This entry searches 14 crystals of space group Cm for a minimum direct gap of 2.1 eV, allowing a deviation of 0.1 eV. Each candidate is calculated separately with PBEsol in GPAW. All structures used here were first relaxed with PBE. Known in advance for all candidates is the mean atomic mass, as listed here:

| candidate | mean atomic mass (u) |
|---|---|
| Si10GeSn | 39.3 |
| Al2Ga2SbAs3 | 67.5 |
| Sc3InO6 | 34.6 |
| CdPbS2 | 95.9 |
| Al2GaInN4 | 36.8 |
| ScIn5N6 | 58.6 |
| Al3InO6 | 29.2 |
| AlIn2As2P | 72.9 |
| Li2CuTeS3I | 53.5 |
| AlGa5N6 | 38.3 |
| Si3Ge2C5 | 29.0 |
| ZnPb2Se2S | 111.6 |
| ScGaN2 | 35.7 |
| ZrTi3O8 | 30.2 |

The selection is guided by a trend found earlier for crystals of space group Cm: those with a higher mean atomic mass tend to have a smaller minimum direct gap. For CdPbS2, the first candidate, the calculation yields 1.3 eV. This is too low, so a crystal with a lower mean atomic mass is taken next: Al2Ga2SbAs3, whose mean atomic mass is 67.5 u. It gives 0.5 eV. Against the expected tendency, Al2Ga2SbAs3 lies further from the target. Evidently the mean atomic mass does not determine the result alone. The search proceeds. Being too low, this result points to a crystal with a lower mean atomic mass. The choice falls on Si3Ge2C5 (29.0 u), which yields 2.0 eV. This value agrees with the target of 2.1 eV within the tolerance, so this crystal is the one sought.